Which of 14 crystals that contain mercury has a mean nearest-neighbour distance of 2.8281 Å, within 0.0300 Å? We calculate the mean nearest-neighbour distance one candidate at a time with r2SCAN in the unnamed code.

Known values of mean atomic mass for all candidates are given below.

```
candidate    structure  mean atomic mass (u)
Sc2HgS4          P-42m                    60
HgSn5Se6          C2/m                   106
HgZnTe2            R3m                   130
CaHgH3             R3c                    49
Mg4Hg3O7          R-3m                    58
CdHg2Te3          P3m1                   149
HgCdTe2         Pmc2_1                   142
ZnHgSe2         P6_3mc                   106
ZnCd3HgS5           Cm                    76
CuAgHgSnSe4        I-4                   101
Na2Hg           I4/mcm                    82
HgTe4S            Pmmn                   124
Zn3HgSeS3          R3m                    71
Hg2Pb2TeSe3       Fmm2                   148
```

The choice is guided by earlier results for crystals that contain mercury: those with a higher mean atomic mass mostly have a larger mean nearest-neighbour distance. We start with Sc2HgS4, whose mean nearest-neighbour distance comes out as 2.4678 Å. To raise the result, the next candidate has a higher mean atomic mass: CuAgHgSnSe4 at 101 u, yielding 2.4926 Å. Too low. A higher mean atomic mass is needed, so HgZnTe2 (mean atomic mass 130 u) is calculated, giving 2.6995 Å. A linear estimate places the target near a mean atomic mass of 148 u. The closest remaining candidate, Hg2Pb2TeSe3 at 148 u, yields 2.7777 Å. This is too low, so a crystal with a higher mean atomic mass follows: CdHg2Te3 (149 u), giving 2.8427 Å. This is the crystal sought, found after five runs.